## Finding a crystal of chosen density of states near the Fermi level among films that contain hafnium

The aim is to find, among 13 films that contain hafnium, one with a density of states near the Fermi level of 0.72 states/eV per atom, to within 0.05 states/eV per atom. The density of states near the Fermi level is calculated with PBEsol in GPAW, one candidate at a time. The table sets out the mean nearest-neighbour distance of every candidate, as known from earlier calculations.

| candidate | crystal structure | film | mean nearest-neighbour distance (Å) |
|---|---|---|---|
| HfWC(11-20) | P3m1 | 4.6 Å | 2.09 |
| HfTiSi4(010) | Amm2 | 7.2 Å | 2.49 |
| HfAl(110) | Cmcm | 6.2 Å | 2.72 |
| HfSi(100) | Pnma | 13.6 Å | 2.55 |
| HfOs(110) | CsCl type | 9.1 Å | 2.73 |
| HfCu(110) | CsCl type | 4.5 Å | 2.61 |
| HfTa2Si4Ge2(001) | C222 | 6.7 Å | 2.64 |
| HfNiGe2(100) | Pmn2_1 | 7.8 Å | 2.47 |
| Hf4CdAu(110) | – | 9 Å, Cd at the surface | 2.87 |
| HfGaCo(10-10) | P-62m | 11.9 Å | 2.50 |
| HfC(001) | rock salt | 6.9 Å | 2.26 |
| HfNb2MoC4(010) | C2/m | 6.3 Å | 2.09 |
| ZrHfC2(010) | Pmmn | 7.0 Å | 2.27 |

For films that contain hafnium, earlier data link a larger mean nearest-neighbour distance to a higher density of states near the Fermi level in most cases, and this steers the selection.

Starting with HfAl(110), the calculated density of states near the Fermi level is 1.32 states/eV per atom. The last result is too high, so a crystal with a smaller mean nearest-neighbour distance comes next: ZrHfC2(010), at 2.27 Å. It gives 0.17 states/eV per atom. By a linear estimate, the target corresponds to a mean nearest-neighbour distance of about 2.49 Å. Of the remaining candidates, HfTiSi4(010) is closest at 2.49 Å. Its result is 0.66 states/eV per atom. A linear estimate from the last two results places the target near a mean nearest-neighbour distance of 2.52 Å. The closest remaining candidate is HfGaCo(10-10), at 2.50 Å, which gives 0.74 states/eV per atom. Close enough to 0.72 states/eV per atom, so this crystal is the one looked for.